# TiO2 (P6_222): lattice parameter a controlled by share of Ti replaced by Ge

The lattice parameter a of TiO2 (P6_222) is to be brought to 5.426 Å, within 0.010 Å, by varying the share of Ti replaced by Ge. Each run is a rigid-ion Morse calculation in LAMMPS. The accessible settings are limited to 0, 33.3, 66.7 and 100 %.

The search starts at 33.3 %, which gives 5.586 Å. This is too high, and one run does not show which way to go. A second run at 100 % gives 5.431 Å. The result is close enough to 5.426 Å, and the search is complete after two runs.